### Screening crystals of space group Imm2 that contain carbon for a target bulk modulus

Task: among 12 crystals of space group Imm2 that contain carbon, locate one whose bulk modulus lies within 9.00 GPa of 73.27 GPa. Each candidate gets its own MACE-MPA-0 calculation in MACE. Below, the table gives each candidate with its formation energy from earlier calculations.

```
candidate   formation energy (eV/atom)
VSi4C5                           -0.11
Ti3Nb2C2N3                       -1.20
GeSn3C2                           0.61
Hf2Ti3C2N3                       -1.47
Hf2Ti2NbC5                       -0.85
Si4SnPbC4                         0.18
TaSi4C5                          -0.07
GePb3C2                           1.08
Hf2Nb3C2N3                       -1.11
HfTa2V2C5                        -0.63
Ti2NbCN2                         -1.30
NbSi4C5                          -0.08
```

Among crystals of space group Imm2 that contain carbon, a higher formation energy mostly goes with a lower bulk modulus, according to earlier results. The search uses this to pick candidates.

The calculation for GePb3C2, our first pick, gives 59.92 GPa.

The result lies below the target. Next is Si4SnPbC4, whose formation energy is lower (0.18 eV/atom), and it yields 135.32 GPa.

That is too high, so we move to a crystal with a higher formation energy: GeSn3C2, at 0.61 eV/atom. It gives 91.99 GPa.

End of search: three runs give no match. Going by the rule and the results, the wanted crystal needs a formation energy from 0.61 eV/atom to 1.08 eV/atom. The remaining candidates all lie outside that window, and GePb3C2 comes closest with 59.92 GPa.